The task is to find, among 15 films that contain chlorine, one whose electron affinity is 3.32 eV within 0.10 eV. Candidates are calculated one by one with PBEsol, using GPAW.

Each candidate has a mean nearest-neighbour distance known from earlier calculations. These values appear in the following table.

| candidate | crystal structure | film | mean nearest-neighbour distance (Å) |
|---|---|---|---|
| PbClF(100) | P4/nmm | 8.1 Å | 2.509 |
| CuAgCl2(001) | – | 11 Å, Cu at the surface | 2.450 |
| Li3ICl2(100) | I4/mmm | 11.6 Å | 2.515 |
| Ba2PCl(11-20) | R-3m | 4.6 Å | 2.960 |
| Cd2PCl(11-20) | R3m | 8.6 Å | 2.486 |
| Cs2HfCl6(111) | Fm-3m | 6.0 Å | 2.688 |
| BaCl2(001) | – | 9 Å, Cl at the surface | 3.025 |
| Li4PCl(11-20) | R-3m | 8.4 Å | 2.392 |
| Rb4PCl(100) | Pmn2_1 | 10.7 Å | 3.226 |
| NaAsClF5(001) | – | 8 Å, Cl at the surface | 1.887 |
| Sr3Cl2F4(111) | – | 10 Å, Cl at the surface | 2.569 |
| Cs5Cl3F2(110) | – | 14 Å, F at the surface | 3.225 |
| LiCl(110) | rock salt | 12.6 Å | 2.458 |
| LiAgCl2(110) | P4/mmm | 5.3 Å | 2.537 |
| RbKCl2(110) | – | 9 Å, Rb at the surface | 3.090 |

Previous results for films that contain chlorine indicate that a larger mean nearest-neighbour distance mostly comes with a smaller electron affinity. Candidates are chosen with this in mind. For Cs2HfCl6(111), the first candidate, the calculation gives 2.59 eV. Since the value falls short of the target, the search moves to Cd2PCl(11-20), whose mean nearest-neighbour distance of 2.486 Å is smaller. Its result is 4.38 eV. Fitting a straight line to the last two results gives about 2.606 Å as the mean nearest-neighbour distance for the target. With 2.569 Å, Sr3Cl2F4(111) is the nearest candidate left, and it comes out at 3.26 eV. Here the target of 3.32 eV is met, and the crystal in question has been found after three runs.